**Finding the pressure at which ZnAg2SnS4 (I-42m) reaches a given minimum direct gap**

At what pressure does the minimum direct gap of ZnAg2SnS4 (I-42m) reach 2.45 eV, to within 0.01 eV? We answer this with calculations using r2SCAN0 in VASP. The calculations were done on structures relaxed beforehand with a separate method, HSE06. Runs are available only at 0, 1.5, 3, 4.5 and 6 GPa, and no intermediate settings may be used.

A first calculation at 3 GPa yields 2.39 eV. That lies too low, but with only one result we cannot yet tell which way to move. A second run at 1.5 GPa gives 2.35 eV. Since the value moved away from the target, we go to 4.5 GPa on the other side instead and find 2.42 eV. If the last two results are joined by a straight line, the target falls at about 5.8 GPa. We calculate at 6 GPa, the available setting nearest to it, and get 2.45 eV. The result is within the tolerance of the target, so we stop here, having made four runs.